**Target ionisation energy of MoO3 (single layer): scan over biaxial strain in its plane**

This search looked for the biaxial strain in its plane at which MoO3 (single layer) had an ionisation energy of 8.40 eV, within 0.01 eV. All runs used PBE in VASP 6.6.1. Calculations were possible only at -1.5, -0.75, 0, +0.75 and +1.5 %, so the search was restricted to these settings.

We started at 0 %, which gave 8.50 eV. Because the value was too high and one run could not tell the direction, the next run was placed at +1.5 %. It gave 8.59 eV.

Drawing a straight line through the last two results gave about −1.67 % for the target. The run at −1.5 %, the nearest possible setting, gave 8.40 eV. The value fell within the tolerance around the target of 8.40 eV, which ended the search.

The following table records every run, in the sequence in which it was done.

```
strain (%),ionisation energy (eV)
0,8.50
1.5,8.59
-1.5,8.40
```